## A target ionisation energy among films with (0001) faces

One at a time, 9 films with (0001) faces are calculated with PBEsol in VASP until one has an ionisation energy of 8.562 eV, within 0.100 eV.

From earlier calculations, the candidates have the following values of band gap.

| candidate | crystal structure | film | band gap (eV) |
|---|---|---|---|
| TlMo3Te3(0001) | P6_3/m | 9.1 Å | 0.2 |
| In2O3(0001) | R-3c | 7.2 Å | 1.6 |
| GeO2(0001) | P3_121 | 5.7 Å | 2.1 |
| Sc2O3(0001) | P-3m1 | 5.5 Å | 3.9 |
| LuF3(0001) | P-3c1 | 3.4 Å | 6.1 |
| Sn3N4(0001) | P6_3/m | 6.9 Å | 0.2 |
| CaCd2Sb2(0001) | – | 8 Å, Cd at the surface | 0.7 |
| Te(0001) | P3_121 | 11.9 Å | 0.2 |
| In2S3(0001) | R-3c | 5.9 Å | 1.3 |

In earlier results for films with (0001) faces, the ionisation energy was mostly higher where the band gap was larger. This rule, limited to films with (0001) faces, informs the selection.

The first candidate is TlMo3Te3(0001), with an ionisation energy of 4.518 eV. Since the value is too low, LuF3(0001) is chosen for its larger band gap of 6.1 eV. Its result is 8.582 eV. This is the crystal that was looked for, so the search ends here.